### Tuning the volume per atom of HfTiN (Pmn2_1) through the strain along [010] under uniaxial stress

To find the strain along [010] under uniaxial stress at which HfTiN (Pmn2_1) attains a volume per atom of 14.05 Å³, within 0.01 Å³, we performed a series of MACE-MPA-0 calculations with MACE. Since runs are possible only at 0, +1.2, +2.4 and +3.6 %, the answer is restricted to these values.

The first calculation, at +1.2 %, gives 13.99 Å³.
It is known that stretching a crystal usually gives it more volume. As the current result was too low, this pointed to +3.6 % as the next setting, and the run there gave 14.11 Å³.
A straight line through the last two results reaches the target at about +2.4 %. The nearest available setting is +2.4 %, which gives 14.04 Å³.
This is close enough to the target of 14.05 Å³ to fall within the tolerance, which ended the search.